**Selecting a crystal from the sheets that contain silicon by its minimum direct gap**

Among 9 sheets that contain silicon, we searched for one with a minimum direct gap of 1.86 eV, within 0.05 eV, calculating one candidate at a time with the unnamed plane-wave code at the rVV10 level. From earlier calculations, the mean nearest-neighbour distance is available for all candidates. These values are listed below.

| candidate | form | mean nearest-neighbour distance (Å) |
|---|---|---|
| SiBiTe3 | 3 layers | 2.6486 |
| SiSbTe3 | 4 layers | 2.6362 |
| SiS2 | 3 layers | 2.3356 |
| SiTe2 | 2 layers | 2.5577 |
| SiP | single layer | 2.2894 |
| SiPbTeC | single layer | 2.1627 |
| ScSiSe3 | single layer | 2.4015 |
| Al2Si4O11 | single layer | 1.6439 |
| In2SiS3 | 2 layers | 2.4000 |

In earlier results for sheets that contain silicon, crystals with a larger mean nearest-neighbour distance mostly had a smaller minimum direct gap, which guides the selection here.

A first calculation for SiP gives 1.98 eV. With the result above the target, we turned to SiS2, whose mean nearest-neighbour distance of 2.3356 Å is larger, and found 1.86 eV. The search therefore ends with this crystal, which is the one that was sought.